One at a time, candidates from 11 crystals of space group Pm are calculated with GFN1-xTB in tblite 0.8.0 until one shows a bulk modulus of 196.7 GPa, within 5.0 GPa. The mean nearest-neighbour distance of every candidate is known from previous calculations and is collected in the following table.

| candidate | mean nearest-neighbour distance (Å) |
|---|---|
| In8As3P5 | 2.5888 |
| TaSi5C6 | 1.9318 |
| AlGaIn6P8 | 2.5106 |
| Co2Ni2Si3Ge | 2.3410 |
| Ga8As3P5 | 2.4486 |
| Si5Ge6Sn | 2.4629 |
| Si5SnC6 | 1.9249 |
| NbW3SeS7 | 2.4165 |
| Al8As3P5 | 2.3858 |
| AlGa5As3P3 | 2.4303 |
| AlGa3SbAs3 | 2.4758 |

Since earlier results for crystals of space group Pm mostly pair a larger mean nearest-neighbour distance with a lower bulk modulus, the candidates are chosen accordingly. The first candidate is AlGaIn6P8, whose bulk modulus comes out as 69.0 GPa. Since the value is too low, TaSi5C6 is chosen next for its smaller mean nearest-neighbour distance of 1.9318 Å. It yields 188.6 GPa. The result is too low. The next candidate therefore has a smaller mean nearest-neighbour distance: Si5SnC6, at 1.9249 Å, which gives 196.9 GPa. With this result the search is complete after three runs, and this crystal is the one sought.